A search among crystals of space group P3m1 for a specified Debye temperature

Which of 11 crystals of space group P3m1 has a Debye temperature of 227.1 K, within 10.0 K? The Debye temperature is calculated for one candidate at a time with PET-OMAD-S in UPET.

For all candidates, the mean atomic mass is available in advance, as follows.

| candidate | mean atomic mass (u) |
|---|---|
| AlGaPN | 35.4 |
| Al3BAs2P2 | 37.9 |
| AlCuAg | 66.1 |
| PdPtSnSb | 135.5 |
| HfTa2SiC4 | 77.1 |
| Si2Ge3Sn | 65.5 |
| CuAsS2 | 50.6 |
| CuAuSnBi | 147.1 |
| ZrSi3Ge3C | 50.7 |
| TiNb2CN2 | 45.6 |
| GaBAs2 | 57.6 |

Previous calculations on crystals of space group P3m1 show that a lower Debye temperature is mostly found together with a higher mean atomic mass. The next candidate is chosen with this in mind.

The first result, for AlCuAg, is 355.3 K. The result is too high, so a crystal with a higher mean atomic mass is taken next: HfTa2SiC4, with a mean atomic mass of 77.1 u. It gives 360.4 K. HfTa2SiC4 does not follow the expected trend: its result lies further from the target. This shows that mean atomic mass is not all that counts. The search continues. Being too high, the last result points to a higher mean atomic mass. PdPtSnSb, with 135.5 u, is calculated next and gives 229.1 K. With this result inside the tolerance, the crystal is identified and the search stops.